### Adjustment of strain along [001] under uniaxial stress to reach the required band gap of LiGaO2 (P4/mmm)

Target: a band gap of 3.11 eV for LiGaO2 (P4/mmm), tolerance 0.03 eV. Variable: strain along [001] under uniaxial stress. Calculations: HSE06@PBE in GPAW. Before these calculations, all structures had been relaxed with LDA. The set of permitted settings is -1.6, -0.8, 0, +0.8 and +1.6 %. Runs outside this set are not possible.

At −0.8 %, the first result is 3.39 eV. With the value too high and no direction yet known, the next setting is +0.8 %. Result: 3.10 eV. This is within tolerance of the target, and the search ends. By interpolation between the runs, exactly 3.11 eV corresponds to about +0.745 %.